To find which of 10 crystals that contain lead has a band gap of 0.530 eV within 0.080 eV, candidates are calculated singly with MS2 in GPAW 26.7.0. Geometries were taken from a prior relaxation with rev-vdW-DF2.

The candidates and their known mean atomic masses are:

| candidate | structure | mean atomic mass (u) |
|---|---|---|
| PbZrO3 | P4mm | 69 |
| PbTiO3 | P4mm | 61 |
| GePbO2 | P4/nmm | 78 |
| SnPbO3 | P4mm | 75 |
| PbS | rock salt | 120 |
| GePbTeC | P3m1 | 105 |
| Pb2Bi2Te5 | P-3m1 | 163 |
| Zn2GePbO4 | P4mm | 59 |
| PbSe | I4/mmm | 143 |
| Pb4TeSeS2 | Pm | 137 |

Earlier results for crystals that contain lead show that those with a higher mean atomic mass mostly have a smaller band gap. This trend guided the choice of candidates. PbSe comes first and gives a band gap of 0.395 eV. The target lies above this value, so Pb4TeSeS2, at a lower mean atomic mass of 137 u, is calculated next: 0.513 eV. The search ends with this crystal, which meets the target of 0.530 eV after two runs.